Searching crystals of space group P3m1 for a target minimum direct gap

The question is which of 17 crystals of space group P3m1 has a minimum direct gap of 3.36 eV, within 0.10 eV. The minimum direct gap is calculated with G0W0@PBEsol in VASP, one candidate at a time. Geometries were taken from a PBEsol relaxation done beforehand.

Each candidate has a known mean atomic mass. These values are listed here.

\begin{tabular}{lr}
\hline
candidate & mean atomic mass (u) \\
\hline
GaBSbP & 58.32 \\
GaInAsP & 72.61 \\
YAlN2 & 35.98 \\
GaInBP3 & 48.05 \\
AlBSbP & 47.63 \\
AlInAsP & 61.92 \\
MgZn3O4 & 35.56 \\
ScInBN3 & 35.43 \\
MgZnSe2 & 61.91 \\
BaTiSe3 & 84.42 \\
ScGaN2 & 35.67 \\
Zn3CdSe4 & 78.05 \\
Li2BrCl & 32.31 \\
Si4SnC5 & 29.11 \\
ScAlIn2N4 & 44.70 \\
BeCd3Se2S2 & 71.04 \\
AlIn3N4 & 53.43 \\
\hline
\end{tabular}

For crystals of space group P3m1, earlier data link mean atomic mass and minimum direct gap in opposite directions. A higher mean atomic mass mostly comes with a smaller minimum direct gap. The search follows this link.

First, GaInBP3 is calculated. It gives 0.72 eV.

The result is below the target. The next candidate should have a lower mean atomic mass. That is Si4SnC5, at 29.11 u, which gives 3.28 eV.

This crystal is the one that was searched for.